**Finding the biaxial strain in the (001) plane at which TiSiN2O (P2_1) reaches a chosen volume per atom**

The aim here is to find the biaxial strain in the (001) plane at which the volume per atom of TiSiN2O (P2_1) reaches 14.498 Å³, within 0.030 Å³. This is done with calculations using r2SCAN in VASP. Only a fixed set of settings is available for the runs, namely 0, +1.5, +3 and +4.5 %.

Starting at 0 %, the calculated value is 14.065 Å³. The current result is too low. From physics it is known that stretching a crystal usually gives it more volume. Following this, the next run used +3 % and gave 14.479 Å³. The result is within the tolerance, so the search is complete after two runs.